# BeSe (zinc blende): longitudinal speed of sound against pressure

At which pressure does BeSe (zinc blende) have a longitudinal speed of sound of 6.50 km/s, within 0.03 km/s? To be answered by PBEsol calculations in VASP 6.6.1. Runs are available only at 0, 4, 8 and 12 GPa.

First run at 0 GPa gives 5.91 km/s. Result of the first run is below the target. That run already sat at the limit of the range, so the search can only move one way. 4 GPa gives 6.14 km/s. Estimate by straight line: 10.3 GPa. Next run at 12 GPa: 6.48 km/s. This is within the tolerance around the target of 6.50 km/s, so the search ends here after three runs.